## Screening crystals that contain phosphorus by minimum direct gap

We search 10 crystals that contain phosphorus for a minimum direct gap of 0.95 eV, within 0.10 eV. Each candidate is calculated in turn with r2SCAN in VASP. The geometries used here come from a prior PBEsol relaxation. The table below gives the known mean atomic mass for each candidate.

```
candidate     structure  mean atomic mass (u)
AlIn5P6           P-4m2                  65.6
CsSbP2O8            P-3                  37.1
GaP            wurtzite                  50.3
Ca2MgP2H4O10        P-1                  17.4
Al2GaInP4           R3m                  45.3
BaZn2AsP           P3m1                  74.8
LiHgPO4            Pnma                  43.2
AlIn6As3P4          R3m                  76.0
P3N5               Imm2                  20.4
Al7BP8              R3m                  28.0
```

Earlier data on crystals that contain phosphorus show a trend. A higher mean atomic mass mostly comes with a smaller minimum direct gap.

First candidate: AlIn5P6. Result: 1.45 eV. The result exceeds the target. We move to BaZn2AsP, with a higher mean atomic mass of 74.8 u, and get 0.89 eV. This crystal is the one that was looked for.